The aim is to find the share of Br replaced by Cl at which the lattice parameter a of Cd3Br4F2 (I4/mmm) reaches 7.7208 Å, within 0.0200 Å. This is determined by calculations with PBEsol in the unnamed plane-wave code. The set of admissible settings is restricted to 0, 25, 50, 75 and 100 %.

An initial calculation at 0 % yields 7.9206 Å. With the first run placed at the limit of the range and its value above the target, the choice of direction is fixed. The workflow proceeds to 25 %, for which the result is 7.8265 Å. A linear estimate based on the last two results places the target near 53 %. The run is made at the closest available setting, 50 %, and yields 7.7323 Å. This result is within the tolerance, and the search ends after three runs.